Searching crystals of space group Amm2 for a wanted transverse speed of sound

I looked for a crystal among 11 crystals of space group Amm2 whose transverse speed of sound is 2.3 km/s, allowing 0.1 km/s either way, using SevenNet-l3i5 in SevenNet on one candidate at a time.

Below is the mean nearest-neighbour distance of each candidate, taken from earlier calculations.

| candidate | mean nearest-neighbour distance (Å) |
|---|---|
| RuWO5 | 1.905 |
| Al4AsP3 | 2.390 |
| NiPd3Pt2Si3 | 2.416 |
| Ni4CuAuSn2 | 2.603 |
| B4SbP3 | 2.011 |
| B4AsP3 | 1.979 |
| V3Mn3Sn2 | 2.482 |
| Mn2SeSO8 | 1.670 |
| Al4SbP3 | 2.419 |
| Ga4SbP3 | 2.416 |
| In4SbP3 | 2.620 |

Among crystals of space group Amm2, a larger mean nearest-neighbour distance has mostly gone with a lower transverse speed of sound in earlier results, so I let that guide which candidate to try.

1. The first run, on Ga4SbP3, gives 2.7 km/s.
2. Too high, so I move to a larger mean nearest-neighbour distance and pick Ni4CuAuSn2 (2.603 Å). The result is 1.7 km/s.
3. The last two results define a straight line that reaches the target at a mean nearest-neighbour distance of about 2.491 Å. Of the candidates not yet calculated, V3Mn3Sn2 (2.482 Å) is closest, and its result is 2.3 km/s.

So this is the one, found after three runs.